### Selection of a crystal with a given estimated Vickers hardness from a set of crystals that contain nitrogen

An estimated Vickers hardness of 18.36 GPa, within 0.40 GPa, is sought among 14 crystals that contain nitrogen. For this purpose, the candidates are calculated individually with UPET 0.3.1 at the PET-MAD-S 1.6 level. Values of formation energy from earlier calculations are given below for all candidates.

| candidate | structure | formation energy (eV/atom) |
|---|---|---|
| Al2Ga2InN5 | Imm2 | -0.9100 |
| GaAlN2 | P-4m2 | -1.1567 |
| GaInN2 | P-4m2 | -0.3436 |
| GaIn3N4 | Pm | -0.2276 |
| Ga2InAsN2 | Imm2 | -0.2184 |
| Si5SnN8 | Pm | -0.9612 |
| Sn3N4 | I-43d | 0.2099 |
| Si3Ge2SnN8 | Pm | -0.5916 |
| Ga2In3N5 | Imm2 | -0.3004 |
| B3AsPN | P3m1 | -0.0970 |
| AlIn2AsN2 | Cm | -0.3498 |
| In4Sb2PN | R3m | 0.0117 |
| GaIn4As2N3 | R3m | -0.0041 |
| Al3Ga5P4N4 | P1 | -0.5855 |

Candidates were chosen with reference to earlier results for crystals that contain nitrogen, which show that a higher formation energy mostly goes with a lower estimated Vickers hardness.

Starting with Ga2InAsN2, a value of 6.49 GPa is obtained. As the value falls short of the target, a candidate with a lower formation energy is chosen, namely GaAlN2 (-1.1567 eV/atom), which yields 18.34 GPa. This is within the tolerance of the target, 18.36 GPa, and this crystal is therefore identified as the one sought. The search ended after two runs.